Target: a minimum direct gap of 4.586 eV for MgSiO3 (Cmcm), with a tolerance of 0.010 eV. We vary the strain along [010] under uniaxial stress and calculate each case with WC in SIESTA. Any run has to use one of -1, 0, +1 and +2 %. Settings in between are not available.

We start at -1 % and get 4.873 eV. The first run used an end of the available range and gave a value above the target. Only settings on one side remain, so +1 % is run next. It gives 4.695 eV. A straight line through the last two runs reaches the target at about +2.2 %. The nearest available setting is +2 %, and it gives 4.593 eV. The result matches 4.586 eV within the tolerance, which ends the search after three runs.